The goal is a band gap of 2.038 eV for InTlBrCl (P4mm), within 0.010 eV. We look for the strain along [001] under uniaxial stress that gives it. The runs use SCAN in GPAW 26.7.0. The structures were relaxed beforehand. That was done with PBE. The catch is that runs exist for -1, 0, +1 and +2 % and for nothing in between.

First try: +1 %. That gives 2.133 eV. Too high. With only one point, the direction is unclear. A second run at +2 % gives 2.194 eV. Draw a straight line through the last two runs. It hits the target at about -0.6 %. The nearest setting we can use is -1 %, and it gives 2.002 eV. Use the last two points for a linear estimate. That gives about -0.4 %. The available setting nearest to it is 0 %, with 2.068 eV. The target 2.038 eV is between two neighbouring settings, -1 % and 0 %. Each result is outside the tolerance. The closer of the two is 0 %, which gives 2.068 eV. If we connect the two results with a straight line, it reaches the target at about -0.5 %.